The density of AlGaBiAs (I2_12_12_1) is to be brought to 5.54 g/cm³, within 0.01 g/cm³, by choosing the biaxial strain in the (001) plane. Each run is a MACE-MPA-0 calculation in MACE. The available settings are -2, -1, 0, +1 and +2 %. Runs cannot be performed anywhere else.

We start at 0 % and obtain 5.63 g/cm³. So far the result is too high, and stretching a crystal usually lowers its density. This points to +1 %, where we obtain 5.58 g/cm³. A straight line through the two latest results meets the target near +1.8 %, so the next run is at +2 %: 5.54 g/cm³. This falls within the tolerance, which ends the search.